We want to find the biaxial strain in the (001) plane at which the minimum direct gap of La2LuYO6 (P2_1/c) comes to 4.56 eV, to within 0.02 eV, and use PBE calculations in CP2K 2026.2 for this purpose. Runs exist for 0, +1, +2 and +3 % and for no other settings, so the question has to be answered on this grid.

Our first run is at 0 %. It gives 4.76 eV. Since the first run, made at the end of the range, gave a value that was too high, every setting that could lower it lies on the same side. We take +1 % next and find 4.68 eV.

That step was not large enough, although the direction was correct. At +3 %, further along, the result is 4.41 eV. The linear estimate from the last two runs is about +1.9 %. The nearest available setting is +2 %, and there the value is 4.56 eV. With this value inside the tolerance, the search is complete after four runs.